At which biaxial strain in the (0001) plane does BaMnO3 (R3m) reach a density of 5.89 g/cm³, within 0.02 g/cm³? I worked this out with r2SCAN calculations in VASP 6.6.1. For the setting itself, the options are limited to 0, +1.5, +3 and +4.5 %.

At 0 %, the first result was 6.18 g/cm³. With the current value too high, and given that stretching a crystal usually lowers its density, the sensible next step was +3 %. It produced 5.89 g/cm³. With that, the target of 5.89 g/cm³ is met within the tolerance, and the search is done.